The aim was to find the thickness of a film with (010) faces for which the mean nearest-neighbour distance of RuAs2 (Pnnm) equals 2.3779 Å within 0.0020 Å. All runs used PBEsol in VASP 6.6.1. Calculations are available only at the following settings: 6.2, 9.3, 12.3 and 15.4 Å.

The first run, at 9.3 Å, gives 2.3961 Å. This is too high, and since the direction of change is not yet known, a second run was made at 6.2 Å. It gives 2.3792 Å. The result is within the tolerance, so no further runs were required.